This memo tracks a search on GaInP2 (Cm). The pressure is varied until the band gap is 1.93 eV within 0.01 eV. All runs use HSE06@PBE in GPAW. Structures were not relaxed in these runs. They had been relaxed earlier with PBEsol. Runs are possible at 0, 0.5, 1, 1.5 and 2 GPa only.

At 0 GPa, the first calculation gives 1.88 eV. Run one was made at an extreme setting and came out too low. That leaves settings on one side only. 0.5 GPa is next, with a result of 1.93 eV. The result is close enough to 1.93 eV. The search ends here, after two runs.